The task is to find the share of La replaced by Ca at which La2Sn (P6_3/mmc) has a density of 6.95 g/cm³, to within 0.20 g/cm³. The answer is sought through r2SCAN calculations in the unnamed plane-wave code. Results can be obtained at 0, 25, 50, 75 and 100 % and at no other setting.

Starting at 75 %, one obtains 4.44 g/cm³.

This is too low, and a single run cannot show which way to move, so a second run is made at 100 %. It gives 3.67 g/cm³.

The change moved away from the target, and 50 %, in the opposite direction, is tried next, giving 5.27 g/cm³.

Further along in the same direction, at 25 %, the result is 6.00 g/cm³.

The change was in the right direction but too small, and 0 %, further along, is tried next, giving 6.81 g/cm³.

The setting 0 % gives 6.81 g/cm³, which meets the target. In all, five runs were needed.